We want the pressure that brings the lattice parameter a of Ta2WMoN4 (P3m1) to 2.878 Å, allowing 0.001 Å either way. Calculations with r2SCAN in VASP 6.6.1 settle this. Calculations are only available at the following settings: 0, 2, 4 and 8 GPa.

We start at 8 GPa, which gives 2.862 Å. So far the result is too low. We know that pressure usually shortens the lattice parameters, and that points the search toward 4 GPa. The run with 4 GPa gave 2.873 Å. A straight line through the last two runs reaches the target at about 2.2 GPa. The nearest available setting is 2 GPa, which gives 2.878 Å. This meets the target of 2.878 Å within the tolerance, so no further runs are needed.